Goal: the share of Fe replaced by Al where FeNi (P4mm)'s lattice parameter c comes to 14.47 Å, within 0.03 Å. Calculations are done with PET-OMat-S in UPET 0.3.1. The available settings are 0, 6.25, 12.5 and 25 %, and no others.

First run: 6.25 %. Result: 14.37 Å.

Too low, and one run gives no direction. A second run follows at 25 %. It gives 13.92 Å.

From the last two runs, a straight line puts the target at about 2.1 %. The nearest setting is 0 %. There we get 14.47 Å.

That is close enough. The search took three runs.